**Finding a crystal with the wanted maximum gap near the Fermi level among vanadium-doped crystals**

I was looking for one among 15 vanadium-doped crystals with a maximum gap near the Fermi level of 0.568 eV, to within 0.100 eV. Each candidate was calculated in turn in the unnamed code using r2SCAN. I started from the distance to the site's neighbours values that earlier calculations had produced for the candidates:

```
candidate  crystal structure                     defect  mean distance to neighbours (Å)
HfTi3O8                 Immm  V-doped, cell of 36 atoms                            1.950
Zr2HfTiO8              I-42m  V-doped, cell of 60 atoms                            2.106
MgZnW2O8                  P2  V-doped, cell of 48 atoms                            1.921
Cd2TeSe                P-4m2  V-doped, cell of 32 atoms                            2.649
TaNbO5                  P2/m  V-doped, cell of 28 atoms                            1.958
GeTe                     R3m  V-doped, cell of 32 atoms                            2.939
BaZrO3                I4/mcm  V-doped, cell of 40 atoms                            1.993
CaTiGeO5                C2/c  V-doped, cell of 32 atoms                            1.948
GeO2                    Pbcn  V-doped, cell of 24 atoms                            1.919
Na2MoO4               spinel  V-doped, cell of 56 atoms                            1.716
PbTiO3                  P4mm  V-doped, cell of 40 atoms                            1.904
WPb2O5                  C2/m  V-doped, cell of 32 atoms                            1.721
CaTiO3                  Pnma  V-doped, cell of 40 atoms                            1.934
MgZnSi2O6                 R3  V-doped, cell of 40 atoms                            1.913
SrTiO3                I4/mcm  V-doped, cell of 40 atoms                            2.706
```

Among vanadium-doped crystals, earlier results showed distance to the site's neighbours and maximum gap near the Fermi level mostly moving in opposite directions: a larger distance to the site's neighbours usually meant a smaller maximum gap near the Fermi level. This guided the choice.

The search began with V-doped SrTiO3, for which I got 1.416 eV. Too high, so I moved to a larger distance to the site's neighbours and tried V-doped GeTe, whose distance to the site's neighbours is 2.939 Å. The result was 0.614 eV. With this crystal inside the tolerance, the search was complete after two runs.